Task: among 10 crystals that contain carbon, find one with a minimum direct gap of 1.515 eV, within 0.090 eV. Method: r2SCAN. Program: GPAW 26.7.0. One candidate per run. The crystal structures were relaxed beforehand with PBEsol, a different method. For every candidate, the mean atomic mass is known in advance. It is listed below.

<table>
<tr><th>candidate</th><th>structure</th><th>mean atomic mass (u)</th></tr>
<tr><td>NbInC2</td><td>P6_3mc</td><td>57.94</td></tr>
<tr><td>Si4PbC5</td><td>P3m1</td><td>37.96</td></tr>
<tr><td>SiSnC2</td><td>P-4m2</td><td>42.70</td></tr>
<tr><td>SiC2</td><td>P-3m1</td><td>17.37</td></tr>
<tr><td>SiC7</td><td>P3m1</td><td>14.02</td></tr>
<tr><td>GeSiC2</td><td>P3m1</td><td>31.18</td></tr>
<tr><td>CsLu2AsC</td><td>P4mm</td><td>113.96</td></tr>
<tr><td>CaMgC2O6</td><td>R-3</td><td>18.44</td></tr>
<tr><td>VInC2</td><td>P6_3mc</td><td>47.45</td></tr>
<tr><td>TaInC2</td><td>P6_3mc</td><td>79.95</td></tr>
</table>

The choice uses a trend seen before in crystals that contain carbon. Crystals of this kind with a higher mean atomic mass mostly have a smaller minimum direct gap.

Start with NbInC2. The run gives 1.170 eV.

The last result is too low, so the search moves to a lower mean atomic mass. SiSnC2 (42.70 u) gives 2.380 eV.

A straight line through the last two results puts the target at a mean atomic mass of about 53.59 u. Of the candidates left, VInC2 comes nearest with 47.45 u, and it gives 1.467 eV.

This crystal is the one sought. The search ends.